**Effect of pressure on the mean nearest-neighbour distance of BaCuSnO4 (I4mm)**

Target: a mean nearest-neighbour distance of 2.100 Å for BaCuSnO4 (I4mm), within 0.002 Å. Setting varied: pressure. Method: PET-OMAD-S in UPET. Only the settings 0, 2.5, 5 and 10 GPa can be used here, so any value in between has to be judged from these runs.

At 10 GPa, the result is 2.062 Å. At this point the result is too low. It is known that pressure usually brings the atoms closer together. Following that, the next run uses 2.5 GPa, and the value there is 2.089 Å. The last two runs suggest, by a straight line, a setting of about −0.6 GPa. At 0 GPa, the closest available, the result is 2.099 Å. This falls inside the tolerance, so no further runs are needed. In total the search took three runs.